The question was which of these 14 crystals that contain cadmium reaches an effective electron mass of 0.362 mₑ, give or take 0.010 mₑ. I worked through them one by one with r2SCAN in the unnamed plane-wave code.

Earlier calculations give the minimum direct gap for each candidate, as follows:

```
candidate	structure	minimum direct gap (eV)
Zn3CdSeS3	P3m1	1.9
Cd2GeSnO6	R3	1.6
CdS	zinc blende	1.5
Zn2CdTe3	P6_3mc	1.4
MgZn2Cd2Te5	R3m	1.3
MgZn2Cd3O6	P31m	0.8
GaInCdTe4	I-4	1.5
Mg3Zn2CdO6	P3m1	1.2
CdAg2SiTe4	I-42m	0.6
MgCd3Te2Se2	P3m1	1.0
Mg2CdHgTe4	P3m1	1.0
CsCdBr3	P6_3/mmc	3.6
Mg2Cd3Sn3O8	C2	1.4
Mg5Cd2O7	C2/m	3.2
```

I chose with one rule in mind: for crystals that contain cadmium, earlier results show the minimum direct gap and the effective electron mass mostly rise together, so a larger minimum direct gap points to a larger effective electron mass.

For Zn3CdSeS3, my first calculation, I got 0.171 mₑ.

As the last result was too low, the search moved to a larger minimum direct gap and took Mg5Cd2O7 (3.2 eV), giving 0.306 mₑ.

Too low. Next I took CsCdBr3, whose minimum direct gap is larger (3.6 eV), and got 0.356 mₑ.

That makes this the crystal I was after, matching 0.362 mₑ closely enough.